A search among titanium vacancies for a specified defect formation energy

This brief records a search among 8 titanium vacancies for a defect formation energy of 5.77 eV (tolerance 0.40 eV). Each candidate is calculated in turn with SevenNet 0.13.0 at the SevenNet-l3i5+D3(BJ) level.

The table below lists the outward shift of the neighbours of each candidate, taken from previous calculations.

```
candidate,crystal structure,defect,mean outward shift of neighbours (Å)
MgTiO3,R-3,"Ti vacancy, cell of 39 atoms",0.22
Ti2Si3C5,R3m,"Ti vacancy (site 1 of 2), cell of 39 atoms",0.05
BaSrTi2O6,Imm2,"Ti vacancy, cell of 29 atoms",0.14
TiSn2Se5S,P3m1,"Ti vacancy, cell of 35 atoms",-0.06
Hf4TiSe10,P-3m1,"Ti vacancy, cell of 59 atoms",0.02
SrTiO3,cubic perovskite,"Ti vacancy, cell of 39 atoms",0.07
TiO2,P4_2/mnm,"Ti vacancy, cell of 23 atoms",0.10
Ba4Ti2PtO10,Cmce,"Ti vacancy, cell of 33 atoms",0.16
```

Earlier results for titanium vacancies show that those with a larger outward shift of the neighbours mostly also have a higher defect formation energy. This relation guides the choice of the next candidate.

The first result, for the Ti vacancy in SrTiO3, is 14.81 eV. The last value being too high, the Ti vacancy in TiSn2Se5S follows, with a smaller outward shift of the neighbours of -0.06 Å. It returns 5.30 eV. The result is too low, so a crystal with a larger outward shift of the neighbours is taken next: the Ti vacancy in Hf4TiSe10, with an outward shift of the neighbours of 0.02 Å. It gives 4.61 eV. The value for the Ti vacancy in Hf4TiSe10 runs counter to the rule of thumb, moving away from the target. Outward shift of the neighbours is therefore not the sole guide, and further candidates are considered. Since the value falls short of the target, the next candidate has a larger outward shift of the neighbours. This is the Ti vacancy in Ti2Si3C5 (0.05 Å), which yields 6.12 eV. With this result inside the tolerance, the crystal is identified and the search stops.